For 9 point defects in crystals that contain oxygen, CAM-B3LYP calculations in the unnamed plane-wave code determine the change in volume per atom one crystal at a time until one matches 7.0 % within 0.2 %. The table below shows the distance to the site's neighbours of each candidate, as found in earlier calculations.

| candidate | crystal structure | defect | mean distance to neighbours (Å) |
|---|---|---|---|
| KNbO3 | P4mm | Se-doped, cell of 40 atoms | 2.4229 |
| Nb2O5 | C2/c | Au-doped, cell of 42 atoms | 1.9742 |
| HfO2 | P4_2/nmc | 6.25% W | 2.0255 |
| GeO2 | P4_12_12 | Cu-doped, cell of 24 atoms | 1.7938 |
| Ta2O5 | Cmmm | Cr-doped, cell of 28 atoms | 1.8737 |
| NiO | R-3m | S-doped, cell of 28 atoms | 2.2441 |
| Bi2SeO2 | I4/mmm | 10% In | 2.3049 |
| SrBi2O6 | P-31m | Ti-doped, cell of 27 atoms | 1.9619 |
| WO3 | P4/ncc | Ru-doped, cell of 32 atoms | 1.8462 |

For point defects in crystals that contain oxygen, earlier results link a larger distance to the site's neighbours to a larger change in volume per atom in most cases, and the choice of the next candidate follows this trend.

First, we calculate Cr-doped Ta2O5 and obtain −1.5 %.

Since the value is too low, we move to a larger distance to the site's neighbours and calculate Bi2SeO2 with 10% In (2.3049 Å), which yields −0.5 %.

Too low, so we choose Se-doped KNbO3, whose distance to the site's neighbours is larger at 2.4229 Å. Its result is 6.9 %.

This crystal meets the target, and the search ends.